## Search among crystals that contain zirconium for a specified minimum direct gap

A minimum direct gap of 1.172 eV, to within 0.100 eV, is sought among 12 crystals that contain zirconium. One candidate at a time is calculated with rev-vdW-DF2 in CP2K 2026.2.

For each candidate, the mean nearest-neighbour distance from earlier calculations is given in the table below.

```
candidate  structure  mean nearest-neighbour distance (Å)
ZrSn3Se8       P-3m1                                 2.76
ZrSeS          P-3m1                                 2.62
ZrHfO4            Pc                                 2.06
SrZrO3          Pnma                                 2.20
BaZrAl2O6     P2_1/m                                 1.88
ZrHfO4          C2/m                                 2.09
ZrHf3Se8        P2/m                                 2.68
Zr4Se7S           Pm                                 2.67
ZrHf3S8         P2/m                                 2.53
ZrO2        I4_1/amd                                 2.08
Ba2ZrTiO6     P4/mmm                                 2.20
ZrPt2SnS8         P2                                 2.44
```

Among crystals that contain zirconium, those with a larger mean nearest-neighbour distance have mostly been found to have a smaller minimum direct gap. The choice is guided accordingly.

For BaZrAl2O6, the first candidate, a minimum direct gap of 2.568 eV is calculated.

Too high a value calls for a larger mean nearest-neighbour distance, and SrZrO3, with 2.20 Å, is calculated next, yielding 3.715 eV.

For SrZrO3, the rule of thumb fails, as the result departs from the target. Other factors besides the mean nearest-neighbour distance must play a part, and the search proceeds. Since the result is too high, a larger mean nearest-neighbour distance is required. The candidate ZrHf3Se8 (2.68 Å) gives 0.538 eV.

A straight line through the last two results puts the target at a mean nearest-neighbour distance of about 2.58 Å. Of the candidates left, ZrSeS comes nearest, at 2.62 Å. It gives 1.175 eV.

For ZrSeS, 1.175 eV is found, which satisfies the target. In all, four runs were required.